# Which share of Ti replaced by Sn gives TiO2 (P6_222) the wanted volume per atom

This entry tracks a search over share of Ti replaced by Sn for TiO2 (P6_222). The target is a volume per atom of 22.6 Å³ within 0.1 Å³, and each run uses PBEsol in GPAW 26.7.0. Of all possible settings, only 0, 33.3, 66.7 and 100 % can be used in a run.

Starting point 0 % yields 19.7 Å³.

With the starting run at the edge of the range and its value too low, all remaining candidates lie on one side. Result for 66.7 %: 21.7 Å³.

A straight line through the last two runs reaches the target near 97 %. The nearest available setting is 100 %, which gives 22.5 Å³.

That is within tolerance, so the search stops here.